### Finding a wanted Debye temperature among crystals of space group P4/mmm that contain oxygen

The question is which of 11 crystals of space group P4/mmm that contain oxygen has a Debye temperature of 662.0 K, within 7.0 K. I calculated the Debye temperature for one candidate at a time, with LDA in the unnamed plane-wave code.

Below is the mean atomic mass of each candidate, known before the search.

```
candidate,mean atomic mass (u)
SrCaSn2O6,46.1
SrSn2PbO6,62.8
Cs2TaNbO6,63.6
Ba2TiRuO6,52.0
Rb2TaNbO6,54.1
Ca2TiRuO6,32.5
TiRuPb2O6,65.9
CaTi2PbO6,43.9
Na2TaNbO6,41.6
ReMoO6,47.3
CaSn2PbO6,58.1
```

Among crystals of space group P4/mmm that contain oxygen, a higher mean atomic mass mostly goes with a lower Debye temperature. That is what earlier results show. It guided my choice here.

The search began with Na2TaNbO6. That gives 648.0 K. The value is too low. Next came Ca2TiRuO6, with a lower mean atomic mass of 32.5 u. That gives 658.1 K. This is the one. The search among the crystals stops here.